Goal: a mean nearest-neighbour distance of 2.1586 Å ± 0.0500 Å among 9 crystals of two elements. Candidates are calculated one by one (rSCAN, GPAW).

Each candidate's mean atomic mass is known beforehand and given below.

```
candidate           mean atomic mass (u)
SiGe3 (P3m1)                          61
AlN (zinc blende)                     20
Na2O (Pn-3m)                          21
InGe (zinc blende)                    94
PbBi (P4/mmm)                        208
SrC2 (I4/mmm)                         37
RuSi (WC type)                        65
Nb3Ga (Pm-3n)                         87
LaP (rock salt)                       85
```

For crystals of two elements, earlier results link a higher mean atomic mass mostly to a larger mean nearest-neighbour distance. The next candidate is picked accordingly.

The first candidate is Nb3Ga, with a mean nearest-neighbour distance of 2.6526 Å. Too high. Next is Na2O, whose mean atomic mass is lower (21 u). Result: 2.1654 Å. This crystal is therefore the answer, found after two runs.